The task is to find which of 12 crystals of space group P3m1 has a density of 3.1 g/cm³, within 0.1 g/cm³. The density is calculated for one candidate at a time, with PBE in CP2K.

Each candidate appears below with its known mean atomic mass.

| candidate | mean atomic mass (u) |
|---|---|
| Ga3AsN4 | 42.5 |
| TaWSiC | 101.2 |
| CdGeAsN | 68.5 |
| AlGaInSb3 | 96.1 |
| Al3AsPN | 33.5 |
| Ga2InBSb4 | 94.0 |
| ZrPbAsN | 96.8 |
| ZnCd2HgSe4 | 100.8 |
| Ga3AsPN | 54.8 |
| Zr2CoCuSn2 | 90.4 |
| In6As5N | 89.8 |
| NbBC2 | 31.9 |

For crystals of space group P3m1, earlier results link mean atomic mass and density. A higher value of one mostly comes with a higher value of the other. The choice of candidates follows this.

The first candidate is ZnCd2HgSe4. Its density comes out as 5.9 g/cm³.

The result is too high. So the search turns to a lower mean atomic mass. The choice is CdGeAsN, at 68.5 u. Its result is 5.6 g/cm³.

The value is above the target. The next candidate should have a lower mean atomic mass. Al3AsPN has 33.5 u, and it gives 3.1 g/cm³.

This is within the tolerance. This crystal is the one sought.